## Pressure as a handle on the density of RuMo2Si6 (P-3m1)

The question here is which pressure brings the density of RuMo2Si6 (P-3m1) to 5.620 g/cm³, with a tolerance of 0.009 g/cm³. The runs were done with PBEsol in VASP. The set of possible settings is limited to 0, 1.5, 3 and 6 GPa.

Our first run is at 3 GPa. It yields 5.714 g/cm³. The value so far is too high. Since pressure raises the density, the next run uses 1.5 GPa, which gives 5.667 g/cm³. A straight line through the last two runs reaches the target at about 0.0 GPa. The nearest available setting is 0 GPa, which gives 5.619 g/cm³. This meets the target of 5.620 g/cm³ within the tolerance, so no further runs are needed. In total the search took three runs.